**Pressure and the mean nearest-neighbour distance of CuScO2 (P-6m2)**

In this example, runs with PBE in SIESTA 5.4.2 are made at different settings of pressure until the mean nearest-neighbour distance of CuScO2 (P-6m2) lies within 0.0020 Å of 2.0776 Å. Calculations are available only at the following settings: 0, 2.5, 5 and 7.5 GPa.

The search starts at 0 GPa. The result there is 2.1210 Å. The value so far is too high. Since pressure usually brings the atoms closer together, the next setting is 2.5 GPa, which gives 2.1053 Å. A straight line through the last two points puts the target near 6.9 GPa. We run at 7.5 GPa, the nearest available setting, and obtain 2.0784 Å. Since this value is within the tolerance, no further run is needed. In total, the search took three runs.